Here we look for the biaxial strain in the (001) plane at which the band gap of TaNbAl2O8 (Cm) equals 3.32 eV, within 0.02 eV, based on PBE calculations in VASP. Runs are available only at the following settings: -3, -2, -1 and 0 %.

At −2 %, the starting point, the result is 3.47 eV. That is too high. One run does not show which way to go, so a second run follows at −1 %. It gives 3.32 eV. The result lies within the tolerance, and the search is finished.